# How the biaxial strain in the (0001) plane sets the density of Ni2AsP (P-6m2)

This section asks which biaxial strain in the (0001) plane gives Ni2AsP (P-6m2) a density of 7.103 g/cm³, within 0.010 g/cm³. Each run is a PBEsol calculation in GPAW 26.7.0. Runs can be carried out at 0, +1, +2 and +3 % but not in between or beyond these settings.

At +2 %, the starting point, the result is 6.954 g/cm³.
It is well established that stretching a crystal usually lowers its density. With the current value too low, the sensible next choice is 0 %, and it yields 7.108 g/cm³.
The result falls within the tolerance, which completes the search in two runs.
If we interpolate between the runs, the point where the result equals 7.103 g/cm³ lies near +0.06 %.